Tuning the c-axis lattice thermal conductivity at 300 K of SiO2 (P3_121) by biaxial strain in the (0001) plane

Search over biaxial strain in the (0001) plane for SiO2 (P3_121). Goal: c-axis lattice thermal conductivity at 300 K = 10.77 W/(m K) within 0.40 W/(m K). Runs: PET-OMAD-S, UPET 0.3.1. Runs are available only at -2.4, -1.2, 0, +1.2 and +2.4 %.

The first calculation, at 0 %, gives 8.63 W/(m K).

Value too low. Probe at +2.4 % to find the direction: 4.81 W/(m K).

From a linear fit to the last two runs, target near -1.3 %. Closest setting -1.2 % gives 10.63 W/(m K).

This is within the tolerance around the target of 10.77 W/(m K), so the search ends here after three runs.